## A screen of crystals of space group C2/c for a target density of states near the Fermi level

Using PBE in SIESTA 5.4.2, we went through 8 crystals of space group C2/c one candidate at a time, looking for one with a density of states near the Fermi level of 1.33 states/eV per atom, within 0.02 states/eV per atom. We start from the mean atomic mass, known in advance for all candidates:

\begin{tabular}{lr}
\hline
candidate & mean atomic mass (u) \\
\hline
K3Bi2 & 107.1 \\
Sr2InPd2 & 100.6 \\
Mg2Zn & 38.0 \\
TiSiGe & 49.5 \\
AuPt3 & 195.6 \\
MgZn2 & 51.7 \\
Na3Bi2 & 97.4 \\
KFeSe2 & 63.2 \\
\hline
\end{tabular}

Among crystals of space group C2/c, a higher mean atomic mass has mostly gone together with a higher density of states near the Fermi level in earlier results. This trend guides which candidate we try next.

The search starts with KFeSe2, which gives 0.35 states/eV per atom. This is too low, so we turn to a crystal with a higher mean atomic mass: AuPt3, whose mean atomic mass is 195.6 u. It gives 1.32 states/eV per atom. This is close enough to 1.33 states/eV per atom to satisfy the tolerance, and we take this crystal as the result.